Task: find which of 11 crystals that contain selenium has a maximum zone-centre phonon frequency without LO shift of 1110.4 cm⁻¹, within 10.0 cm⁻¹. The maximum zone-centre phonon frequency without LO shift is calculated for one candidate at a time with PBEsol in GPAW. The table lists the volume per atom for each candidate, taken from earlier calculations.

```
candidate            volume per atom (Å³)
GaCuTeSe (Cc)                      24.151
TlBiSe2 (R-3m)                     28.610
YSe (rock salt)                    22.956
YHSe (P-6m2)                       15.938
Mg2AlCuSe4 (I-42m)                 23.688
Pb2TeSe (P4mm)                     31.098
Pb4TeSeS2 (P3m1)                   35.516
CdCu2SiSe2S2 (Fmm2)                20.325
CdSnSeS (R3m)                      22.950
ZrHfSe4 (I-4m2)                    25.302
Au2GeSe3 (Cm)                      24.132
```

Among crystals that contain selenium, earlier results show that a larger volume per atom mostly goes with a lower maximum zone-centre phonon frequency without LO shift. This guides the choice of candidates.

1. Starting with YSe, the result is 213.9 cm⁻¹.
2. The result lies below the target, so the search moves to a smaller volume per atom. YHSe, at 15.938 Å³, gives 1116.8 cm⁻¹.

This crystal is the match, found after two runs.